**Selection of a crystal with a required effective hole mass from crystals that contain platinum**

This entry records the search for a crystal, among 10 crystals that contain platinum, with an effective hole mass of 0.671 mₑ, within 0.030 mₑ. The effective hole mass is calculated with r2SCAN+rVV10 in VASP 6.6.1, one candidate at a time.

The following table lists the band gap of the candidates, taken from previous calculations.

| candidate | band gap (eV) |
|---|---|
| PtS2 (P6_3mc) | 1.069 |
| PdPt3S4 (Fmmm) | 0.372 |
| HfPt2SnSe8 (P2/m) | 0.485 |
| TiPtS4 (P2/m) | 0.688 |
| PtSnS4 (C2/m) | 1.005 |
| HfPtS4 (P2/m) | 0.964 |
| HfPtS4 (C2/m) | 0.776 |
| TiPt2S6 (P-31m) | 0.921 |
| PtGeO2 (P4mm) | 0.855 |
| PtSnS4 (P-3m1) | 1.072 |

Among crystals that contain platinum, earlier results indicate that a larger band gap mostly goes with a larger effective hole mass. The choice of candidates follows this trend.

1. For the first candidate, HfPt2SnSe8, the calculation yields 0.491 mₑ.
2. This lies below the target. With its larger band gap of 0.688 eV, TiPtS4 is calculated next and gives 0.572 mₑ.
3. Linear estimation from the two latest results points to a band gap near 0.936 eV. The remaining candidate closest to this is TiPt2S6 (0.921 eV), for which the result is 0.559 mₑ.
4. For TiPt2S6 the value moved in the wrong direction. This indicates that the band gap does not fully determine the result, and the search goes on. With the value too low, HfPtS4 (P2/m) is chosen next for its larger band gap of 0.964 eV. The calculation returns 0.657 mₑ.

This is close enough to the target of 0.671 mₑ, and the search concludes with this crystal after four runs.